The search here runs through 15 crystals of space group I-42m, looking for an effective electron mass of 1.176 mₑ within 0.060 mₑ. Each candidate is calculated in turn with mBJ, using VASP. These values rest on structures that had already been relaxed with a different method, PBE. As a starting point, here is the band gap of each candidate from earlier calculations.

\begin{tabular}{lr}
\hline
candidate & band gap (eV) \\
\hline
BaSrHf2O6 & 5.29 \\
NaLaSn2O6 & 3.30 \\
SrTiAl2O6 & 2.10 \\
ZrAl2PbO6 & 2.64 \\
Al4As3P & 2.15 \\
In4As3P & 0.59 \\
SrZrAl2O6 & 3.83 \\
Al8Bi2SbAs5 & 1.08 \\
Al4BiSb2As & 1.28 \\
NaLaPb2O6 & 0.52 \\
Mg2ZnCdS4 & 3.75 \\
K2Li2HfTiN4 & 3.02 \\
BaSrZr2O6 & 4.38 \\
Li3PS4 & 3.90 \\
ZrHf2SnO8 & 4.98 \\
\hline
\end{tabular}

A useful pattern holds for crystals of space group I-42m in earlier results: a larger band gap mostly comes with a larger effective electron mass.

First up is SrZrAl2O6, with a result of 1.496 mₑ. Too high, then. Next is K2Li2HfTiN4, whose band gap of 3.02 eV is smaller, and it yields 1.191 mₑ. This is the crystal the search was looking for, found after two runs.